Finding the biaxial strain in the (001) plane that gives AlIn2Sb2N (I-4m2) the wanted volume per atom

At which biaxial strain in the (001) plane does the volume per atom of AlIn2Sb2N (I-4m2) reach 25.748 Å³, within 0.030 Å³? We answer this with calculations using MACE-MPA-0 in MACE 0.3.16. The available settings are -3, -2, -1 and 0 %, and runs can only be done at these values.

Our first run is at 0 %. It gives 26.140 Å³.

Our result is too high, so we need to move the setting. We know that stretching a crystal usually gives it more volume. That points us to -1 %, which gives 25.947 Å³.

With a straight line through the two latest results, we expect the target near -2.0 %. The nearest setting we have is -2 %, and there we get 25.762 Å³.

That is close enough to the target of 25.748 Å³, so the search stops here after three runs.